Among 10 crystals that contain iron, which one has a net spin moment per atom equal to 1.80 μB, to within 0.07 μB? We answer this by calculating the net spin moment per atom of candidates in turn, using revTPSS in VASP 6.6.1. All geometries were taken from earlier relaxations with r2SCAN. The table below gives the density of states near the Fermi level of each candidate, taken from earlier calculations.

| candidate | DOS within 0.2 eV of the Fermi level (states/eV per atom) |
|---|---|
| Fe3Co3Pt2 (P-4m2) | 0.865 |
| MnFeCo2Ni4 (Pmm2) | 0.797 |
| Fe3Pd3Pt2 (P-4m2) | 0.820 |
| Sc2FeRuO6 (R3) | 0.446 |
| Fe3Co2Pd (P-3m1) | 1.075 |
| Fe2CoNi3Pt2 (Pmmm) | 0.568 |
| FeHSeO (Pm) | 0.336 |
| MnFe2CoPt2 (P4/mmm) | 0.492 |
| FeRuBi2O6 (R3) | 0.571 |
| Fe3Co2Ni (P-3m1) | 1.212 |

Among crystals that contain iron, a higher density of states near the Fermi level has mostly gone with a larger net spin moment per atom in earlier results, and this guides which candidate to try.

For the first candidate, MnFeCo2Ni4, we obtain a net spin moment per atom of 1.49 μB. Since the value is too low, we choose Fe3Co3Pt2, with a higher density of states near the Fermi level of 0.865 states/eV per atom, and obtain 1.81 μB. The search is complete: Fe3Co3Pt2 gives 1.81 μB, found after two runs.